Among 11 crystals that contain arsenic, I looked for one with a volume per atom of 30.418 Å³, within 0.700 Å³. I calculated the volume per atom with rev-vdW-DF2 in CP2K, one candidate at a time. The table below gives the known mean atomic mass of every candidate.

\begin{tabular}{lrr}
\hline
candidate & structure & mean atomic mass (u) \\
\hline
GaIn4Sb2As3 & Cm & 99.7 \\
GaInSbAs & R3m & 95.3 \\
As2S3 & C2/m & 49.2 \\
Al5InAs6 & P3m1 & 58.3 \\
SrPd2As2 & I4/mmm & 90.1 \\
K4ZnAsP & R3m & 46.8 \\
B3AsN2 & Imm2 & 22.6 \\
In2AsP & Pmn2\_1 & 83.9 \\
B2AsN & P-6m2 & 27.6 \\
Li3As & Fm-3m & 23.9 \\
Al3SbAs2 & Imm2 & 58.8 \\
\hline
\end{tabular}

I chose candidates using a trend from earlier results for crystals that contain arsenic. Within this group, a higher mean atomic mass is mostly accompanied by a larger volume per atom.

The first candidate was Al5InAs6. Its volume per atom came out as 24.441 Å³. The value lies below the target, so I went on to In2AsP, whose mean atomic mass is higher (83.9 u). It gave 28.035 Å³. The result was below the target, so the next run was SrPd2As2, with its higher mean atomic mass of 90.1 u. It gave 20.447 Å³. Here SrPd2As2 went the wrong way, contrary to the rule of thumb. Clearly more than the mean atomic mass matters, and I went on from there. Since the result was too low, the next candidate needed a higher mean atomic mass. I chose GaIn4Sb2As3, with 99.7 u, and got 31.016 Å³. The value is close enough to 30.418 Å³, so this crystal is the one I wanted, found after four runs.